### Searching films that contain indium for a wanted ionisation energy

This entry records a search among 11 films that contain indium for an ionisation energy of 4.63 eV, within 0.09 eV. I run PBEsol in SIESTA for one candidate at a time. The geometries come from an earlier relaxation with PBE.

Below is the band gap of each candidate, taken from earlier calculations.

\begin{tabular}{lrrr}
\hline
candidate & crystal structure & film & band gap (eV) \\
\hline
AlInCdO4(11-20) & R3m & 6.7 Å & 1.21 \\
In5AsP4(100) & Imm2 & 6.4 Å & 0.66 \\
GaInAsN(11-20) & P3m1 & 7.4 Å & 0.32 \\
In5SbAsP3(11-20) & R3m & 8.7 Å & 1.02 \\
In2Si2O7(110) & C2/m & 15.7 Å & 1.97 \\
GaInP2(11-20) & P3m1 & 6.1 Å & 1.09 \\
GaInN2(110) & I-42d & 3.4 Å & 1.53 \\
GaInAsP(11-20) & R3m & 6.2 Å & 0.54 \\
AlIn4SbP4(010) & Cm & 6.3 Å & 0.58 \\
In2Ge2O7(110) & C2/m & 10.6 Å & 1.34 \\
GaInO3(0001) & R-3 & 14.3 Å & 1.50 \\
\hline
\end{tabular}

For films that contain indium, earlier results suggest that the ionisation energy is mostly higher when the band gap is larger. I pick the next candidate with this in mind. The first run, on In2Si2O7(110), gives 7.16 eV. To bring the value down I go to a smaller band gap: GaInAsP(11-20) at 0.54 eV gives 5.09 eV. The result is too high. Next is GaInAsN(11-20), whose band gap is smaller at 0.32 eV, and it gives 4.67 eV. This is the crystal I was looking for.